### Screening crystals that contain germanium for a target effective hole mass

mBJ calculations in VASP, done one candidate at a time, are used to find which of 11 crystals that contain germanium has an effective hole mass within 0.080 mₑ of 1.877 mₑ. The crystal structures used here had been relaxed beforehand with PBE.

The following table collects the minimum direct gap of the candidates, as obtained in earlier calculations.

<table>
<tr><th>candidate</th><th>structure</th><th>minimum direct gap (eV)</th></tr>
<tr><td>ZrTiGe2O6</td><td>Pmm2</td><td>2.91</td></tr>
<tr><td>GeSe</td><td>R3m</td><td>0.67</td></tr>
<tr><td>Si3GeO8</td><td>C2</td><td>7.23</td></tr>
<tr><td>Si3Ge3N8</td><td>Imm2</td><td>3.40</td></tr>
<tr><td>SiGeSn2O8</td><td>C2/m</td><td>2.69</td></tr>
<tr><td>Mg2TiGeO6</td><td>R3</td><td>4.44</td></tr>
<tr><td>Li2AlGaGe2</td><td>R3m</td><td>0.49</td></tr>
<tr><td>Mg2GeSnN4</td><td>Pc</td><td>2.95</td></tr>
<tr><td>Mg2WGeO6</td><td>R3</td><td>2.19</td></tr>
<tr><td>Si2GeSnO8</td><td>Pmmm</td><td>3.42</td></tr>
<tr><td>ZrSi2GeO8</td><td>Pm</td><td>2.73</td></tr>
</table>

Earlier results for crystals that contain germanium show that those with a larger minimum direct gap mostly have a larger effective hole mass, and we use this to guide the choice.

Starting with Mg2GeSnN4, we obtain 0.783 mₑ. The result is too low. Going to a larger minimum direct gap leads us to Mg2TiGeO6 (minimum direct gap 4.44 eV), with a result of 1.998 mₑ. The value is too high. Si2GeSnO8, whose minimum direct gap is smaller at 3.42 eV, comes next and gives 1.931 mₑ. This crystal meets the target within the tolerance, and no further candidates need to be checked.